## Matching a wanted band gap within a set of crystals of space group Cm

We search among 12 crystals of space group Cm for one with a band gap of 0.455 eV. A difference of 0.100 eV is allowed. Each candidate is calculated in turn with PBE in CP2K 2026.2. The atomic positions and cells had been relaxed with LDA before these runs. The known values of the mean atomic mass are these:

| candidate | mean atomic mass (u) |
|---|---|
| ScAlGaInO6 | 35.25 |
| GaInSe3 | 84.29 |
| GaInS3 | 56.14 |
| ZrHf5C3N3 | 88.48 |
| LiAsSe2 | 59.95 |
| Ti3Cr3S | 47.38 |
| La3YO6 | 60.16 |
| Si2Ge3 | 54.81 |
| NbWCN | 75.69 |
| MgZn2S3 | 41.87 |
| TaReWAsP2 | 114.64 |
| GaInTe3 | 113.47 |

Among crystals of space group Cm, a higher mean atomic mass mostly goes with a smaller band gap. Earlier results show this. It guides our choice.

The first candidate is ScAlGaInO6. Its band gap comes out as 2.668 eV. The value is above the target. Next comes GaInSe3, whose mean atomic mass is higher at 84.29 u. The result is 0.430 eV. It is within the tolerance, so the search ends with this crystal.